Finding the strain along [11-20] under uniaxial stress at which W2Se3S (P-6m2) reaches a target mean nearest-neighbour distance

Finding the strain along [11-20] under uniaxial stress at which the mean nearest-neighbour distance of W2Se3S (P-6m2) is 2.4740 Å, within 0.0007 Å, took several LDA calculations in SIESTA 5.4.2, which I describe below. I should add that I can only run the calculations at -3, -2, -1 and 0 % and at nothing in between.

The first run, at -2 %, gave 2.4785 Å. The value so far was too high, and since stretching a crystal usually moves its atoms apart, the next setting had to lie on the side that corrects this. I chose -3 %, which gave 2.4741 Å. Since this lies within the tolerance, the search was complete after two runs.